The aim was to find the strain along [001] under uniaxial stress at which the mean nearest-neighbour distance of GeO2 (rutile) reached 1.873 Å, within 0.001 Å. This was answered with PBEsol calculations in VASP. Runs were possible only at the following settings: -1.5, -0.75, 0, +0.75 and +1.5 %.

The run at 0 % came first and gave 1.885 Å. So far the value had been too high. It is known that stretching a crystal usually moves its atoms apart. On that basis −0.75 % was chosen next, and it gave 1.879 Å. From the last two runs, a linear estimate pointed to about −1.50 %. At −1.5 %, the nearest setting available, the result was 1.873 Å. That met the target of 1.873 Å within the tolerance, so the search stopped.